This section describes a search for the biaxial strain in its plane at which the calculated minimum direct gap of MoS2 (single layer) equals 1.49 eV within 0.02 eV. All runs used LAK as implemented in VASP. Runs are available at 0, +1, +2 and +4 % and at no other settings.

The initial setting of 0 % results in 1.71 eV. Since the first run was made at an extreme setting and the value obtained was too high, the remaining settings all lie on one side. Of these, +1 % is the next, and it gives 1.60 eV. A straight line through the last two runs reaches the target at about +2.0 %. The nearest available setting is +2 %, which gives 1.50 eV. With the target of 1.49 eV now matched within the tolerance, the search ends after three runs.